### A search through crystals with the rock-salt structure for a given lattice parameter a

Which of 10 crystals with the rock-salt structure has a lattice parameter a of 6.060 Å, within 0.060 Å? To find out, the lattice parameter a is calculated with LDA in GPAW, one candidate at a time. The following table gives the known mean atomic mass for every candidate.

```json
[
  {"candidate": "ZrS", "mean atomic mass (u)": 61.64},
  {"candidate": "LaS", "mean atomic mass (u)": 85.48},
  {"candidate": "TiC", "mean atomic mass (u)": 29.94},
  {"candidate": "HgS", "mean atomic mass (u)": 116.33},
  {"candidate": "NiO", "mean atomic mass (u)": 37.35},
  {"candidate": "SnSe", "mean atomic mass (u)": 98.84},
  {"candidate": "InPd", "mean atomic mass (u)": 110.62},
  {"candidate": "CeN", "mean atomic mass (u)": 77.06},
  {"candidate": "InTe", "mean atomic mass (u)": 121.21},
  {"candidate": "SrO", "mean atomic mass (u)": 51.81}
]
```

The choice is guided by a trend seen in earlier results for crystals with the rock-salt structure: those with a higher mean atomic mass mostly have a larger lattice parameter a as well.

First in line is InPd, with a calculated lattice parameter a of 5.327 Å. The result falls short, which calls for a crystal with a higher mean atomic mass. The choice falls on InTe, at 121.21 u, and the calculation gives 6.086 Å. This is within the tolerance of the target value, so this crystal is the answer.